We have 12 crystals that contain sodium, and we want the one whose elastic constant C13 comes to 80.7 GPa, give or take 3.0 GPa. Each candidate gets its own PET-OMAD-S calculation in UPET. The table below lists the volume per atom for each candidate, taken from earlier calculations.

| candidate | structure | volume per atom (Å³) |
|---|---|---|
| Na2WSnO6 | R-3 | 11.8 |
| NaIO4 | I4_1/a | 14.4 |
| NaBSe2 | P3m1 | 20.6 |
| NaInS2 | R-3m | 20.8 |
| NaAgTe | P4/nmm | 24.9 |
| NaSnP | P6_3mc | 25.0 |
| NaSbN2 | R-3m | 12.6 |
| NaSc2CuTe4 | P4/mmm | 24.7 |
| NaCdSb | P4/nmm | 27.0 |
| Cs5NaSe3 | P-62m | 43.8 |
| Na2HfMoO6 | R3 | 12.0 |
| NaAu4Sb2 | R-3m | 21.7 |

Earlier results give a useful rule for crystals that contain sodium: where the volume per atom is larger, the elastic constant C13 is mostly lower. We let this guide the choice.

We start with NaSbN2, and its elastic constant C13 comes out as 27.5 GPa.

This is below the target. The next crystal is Na2WSnO6, whose volume per atom of 11.8 Å³ is smaller. It gives 87.7 GPa.

The result exceeds the target. The next choice, Na2HfMoO6, has a larger volume per atom of 12.0 Å³ and gives 78.7 GPa.

That settles it: this is the crystal we were looking for, found after three runs.